**Tuning the density of AlInB2Sb4 (P-4m2) by varying the biaxial strain in the (110) plane**

A value of the biaxial strain in the (110) plane is looked for at which the density of AlInB2Sb4 (P-4m2) lies within 0.010 g/cm³ of 5.260 g/cm³. The calculations are done in the unnamed code with PBE. Calculations can be run only at the following settings: -2, -1, 0, +1 and +2 %.

A value of 5.413 g/cm³ is found in the first run, which is made at −1 %. So far the result is too high. It is known that stretching a crystal usually lowers its density. Accordingly, 0 % is tried next, and 5.356 g/cm³ is obtained. A linear estimate from the last two runs puts the target at about +1.7 %. Since the nearest setting that can be used is +2 %, the next run is made there. It gives 5.256 g/cm³. The target is therefore met within the tolerance, and the search ends here after three runs.